Which of the 16 crystals that contain germanium has a maximum lasting d-shell moment of 2.72 μB, within 0.10 μB? To answer this, candidates were calculated one after another with PBEsol+DMFT in w2dynamics 1.1.5 on the bands of Quantum ESPRESSO 7.5. Structural relaxation had been performed separately, using r2SCAN, before the properties were calculated. The calculations assume a paramagnet at 600 K.

Values of maximum instantaneous d-shell moment for each candidate, taken from earlier calculations, are listed below.

| candidate | structure | max. instantaneous moment of a d shell (μB) |
|---|---|---|
| Fe8Si7Ge | R3 | 1.640 |
| FeCoRuGe | P3m1 | 2.902 |
| Mn3Ge | Cu3Au type | 3.195 |
| NiPt3Si4Ge4 | P4/mmm | 0.976 |
| Mn3CdGe2 | P6/mmm | 3.153 |
| TiVGe | I4/mmm | 1.851 |
| AlCo2SiGe | P3m1 | 1.303 |
| AlCoGe | P4/nmm | 1.316 |
| MoSiGe | F222 | 1.713 |
| TiCoSiGe | Pmn2_1 | 1.639 |
| Sc2Ga4FeGe2 | I4/mmm | 1.680 |
| NbRuGe | P-6m2 | 1.732 |
| MnCd2Re5Ge4 | Cmmm | 3.344 |
| SrPd2Ge2 | I4/mmm | 0.708 |
| MnCo2Ge | Heusler | 3.584 |
| FeCoRuGe | R-3m | 2.884 |

In previous work on crystals that contain germanium, crystals with a larger maximum instantaneous d-shell moment were found for the most part to have a larger maximum lasting d-shell moment. This observation informed the order in which candidates were examined.

The search started with NiPt3Si4Ge4, yielding 0.03 μB. With the result below the target, the search moved to FeCoRuGe (P3m1), whose maximum instantaneous d-shell moment is larger at 2.902 μB, and obtained 2.72 μB. This crystal thus satisfies the target of 2.72 μB and concludes the search.